We want the biaxial strain in the (001) plane at which Mg3Zn3Cd2O8 (Cm) has an in-plane stress of -2.121 GPa, to within 0.200 GPa, and we find it with SevenNet-0 calculations in SevenNet 0.13.0. Runs are possible at -1.6, -0.8, +0.8 and +1.6 %, and at no other settings.

The search opens at -0.8 %, with a result of -1.111 GPa. Physics gives a clear hint here, since more stretching needs more tensile stress. As the value so far is too high, the next step is -1.6 %, which yields -2.243 GPa. With this result inside the tolerance, the search is complete after two runs. If we interpolate between the runs, exactly -2.121 GPa falls at about -1.514 %.